This entry tracks the search for the biaxial strain in the (001) plane that brings the band gap of ScSbTe2Se (P2_1/m) to 0.486 eV, within 0.007 eV, using PBE+D3(BJ) calculations in VASP. We only have calculations at -4.5, -3, -1.5 and 0 %, so those are the settings to choose from.

A first calculation at −1.5 % comes out at 0.591 eV. This is too high. A single run can't tell us which way to move, so the next run is at −3 %, giving 0.556 eV. Since the last step helped but not enough, we push on to −4.5 %, which gives 0.488 eV. This is close enough to the target of 0.486 eV, and the search ends after three runs.